Goal: find the pressure that brings the density of Zr3Mo2N5 (R-3m) to 7.99 g/cm³, give or take 0.01 g/cm³. Method: PET-MAD-S 1.6, code: UPET 0.3.1. Runs are possible only at 0, 2, 4 and 6 GPa.

Starting point: 0 GPa, which gives 7.87 g/cm³. The value so far is too low. Since pressure raises the density, the next setting to try is 2 GPa, which gives 7.93 g/cm³. A straight line through the last two runs reaches the target at about 4.0 GPa. The nearest setting we can use is 4 GPa, and it gives 7.99 g/cm³. That meets the target of 7.99 g/cm³ within the tolerance, so no further runs are needed.

For reference, here are all the runs from this entry, in the order they were done.

```
pressure (GPa)  density (g/cm³)
0                          7.87
2                          7.93
4                          7.99
```